## Crystals that contain zinc screened for a given longitudinal speed of sound

The question is which of 12 crystals that contain zinc has a longitudinal speed of sound of 4.41 km/s, within 0.07 km/s. The longitudinal speed of sound is calculated for one candidate at a time with PBE+D3 in SIESTA.

From earlier calculations, the following values of mean nearest-neighbour distance are available for the candidates:

| candidate | structure | mean nearest-neighbour distance (Å) |
|---|---|---|
| ZnO | wurtzite | 2.00 |
| ZnCu2GeTe4 | I-42m | 2.58 |
| ZnSnAs2 | I-42d | 2.52 |
| K4ZnAsP | R3m | 2.86 |
| Zn2TeSe | P3m1 | 2.53 |
| ZnCu2GeSe4 | I-42m | 2.41 |
| Zn3CdSe4 | P3m1 | 2.49 |
| Ba2ZnHgO4 | P4/mmm | 2.19 |
| ZnCdSeS | P3m1 | 2.44 |
| ZnTe | zinc blende | 2.67 |
| ZnHg2Te3 | Imm2 | 2.73 |
| Zn3CdO4 | P3m1 | 2.01 |

Previous calculations on crystals that contain zinc mostly show a lower longitudinal speed of sound for those with a larger mean nearest-neighbour distance. The search was guided accordingly. First, ZnO is tried, giving 5.94 km/s. Since the value is too high, a larger mean nearest-neighbour distance is looked for. ZnSnAs2 (2.52 Å) is chosen and gives 4.37 km/s. This crystal matches the target of 4.41 km/s within the tolerance and is taken as the result of the search.